Suppose we want a crystal with a shear modulus of 34.8 GPa, give or take 2.0 GPa, among 11 crystals that contain aluminium. We calculate the shear modulus of the candidates one by one with SevenNet-l3i5, using SevenNet. The table below lists the mean nearest-neighbour distance for each candidate, taken from earlier calculations.

```
candidate           mean nearest-neighbour distance (Å)
Gd2TiAlO6 (P4/mmm)                               2.0428
Al5AsP4 (R3m)                                    2.3855
AlP (WC type)                                    2.5602
Al3BAs2P2 (Pmm2)                                 2.2737
Al8Co6CuPt (Pmmm)                                2.4790
Lu2YAlN4 (R3m)                                   2.3013
Y6Al2O (Fm-3m)                                   2.5799
Al3Ga3As2P4 (Pmm2)                               2.3959
MgScZnAl3O8 (R3m)                                1.9576
AlInO3 (R32)                                     1.9911
YAlO3 (R32)                                      2.0257
```

To choose among the candidates, we relied on a trend seen in earlier results for crystals that contain aluminium: a larger mean nearest-neighbour distance mostly goes with a lower shear modulus.

Our first choice is Y6Al2O, with a calculated shear modulus of 19.6 GPa. That is too low. The next candidate should have a smaller mean nearest-neighbour distance, so we choose Al8Co6CuPt, with 2.4790 Å, and obtain 60.4 GPa. From a linear estimate based on the last two results, a mean nearest-neighbour distance of about 2.5423 Å should reach the target. The best match left is AlP, at 2.5602 Å, which gives 34.1 GPa. This crystal fulfils the target of 34.8 GPa. It is the one we were looking for, found after three runs.